# Picking a crystal by band gap among crystals that contain cadmium

The question is which of 12 crystals that contain cadmium has a band gap of 1.4 eV, within 0.1 eV. I calculated the band gap with HSE06 in VASP 6.6.1, one candidate at a time. The structures themselves come from an earlier relaxation with PBEsol, not with the method used here.

These are the candidates, along with their mean atomic mass, which is already known:

\begin{tabular}{lrr}
\hline
candidate & structure & mean atomic mass (u) \\
\hline
Cd4TeS3 & Pmm2 & 84.2 \\
CdCuAgSnSe4 & I-4 & 89.8 \\
CaCdC2O6 & R-3 & 27.3 \\
Cd3Hg3Te3Se2S & Cm & 126.0 \\
La2MnCdO6 & R-3 & 54.1 \\
LiCdBi & half-Heusler & 109.4 \\
Mg2Cd2HgSe4S & Pm & 82.2 \\
Cd4TeSe2S & P3m1 & 95.9 \\
Cd2PbS3 & Cc & 88.0 \\
TiCd2SnO6 & R3 & 48.7 \\
Mg2Cd4Se3S3 & P3m1 & 69.3 \\
Cd4Hg4SeS7 & Pm & 97.2 \\
\hline
\end{tabular}

Earlier results for crystals that contain cadmium show that a higher mean atomic mass mostly goes with a smaller band gap, so that's a useful guide for picking the next candidate. I started with Mg2Cd4Se3S3, which gives 2.2 eV. That's too high, so next is a crystal with a higher mean atomic mass: Mg2Cd2HgSe4S, at 82.2 u. It gives 1.4 eV. It's within the tolerance, so this is the one. Total: two runs.